For KBr (rock salt), the aim was to find the pressure at which the band gap came to 4.42 eV, to within 0.02 eV. This was done by calculations with PBE, using the unnamed code. Only the settings -2, -1, 0, 0.3, 0.7, 1.5, 3, 7.5 and 10 GPa were open to calculation.

At 0 GPa, the first calculation yielded 4.31 eV.

As the result lay below the target and the direction was not yet known, a second run was made at 3 GPa. This gave 4.74 eV.

A straight line through the last two runs reached the target at about 0.77 GPa. The nearest available setting was 0.7 GPa, which gave 4.43 eV.

The result was therefore close enough to the target of 4.42 eV, and no further runs were made.